## Finding the strain along [0001] under uniaxial stress that gives TaNb3N4 (P-6m2) the wanted uniaxial stress

Which strain along [0001] under uniaxial stress gives TaNb3N4 (P-6m2) a uniaxial stress of 5.1 GPa, within 0.9 GPa? Calculations with PET-OMAD-S in UPET 0.3.1 will tell us. Here the choice is fixed in advance: a run is possible at -1.5, -0.75, +0.75 and +1.5 % and at no other setting.

At +1.5 %, the first calculation comes out at 9.1 GPa. Here is the reasoning. The value is too high, and more stretching needs more tensile stress. Following that, we pick -0.75 % and get -4.8 GPa. From a linear estimate based on the last two runs, the target should be near +0.85 %, so the next run is at +0.75 %, the nearest available, giving 4.5 GPa. Here the result is inside the tolerance, and the search is done after three runs.

Here are all the runs from above, listed in the order they were done.

```
strain (%)  uniaxial stress (GPa)
1.5                           9.1
-0.75                        -4.8
0.75                          4.5
```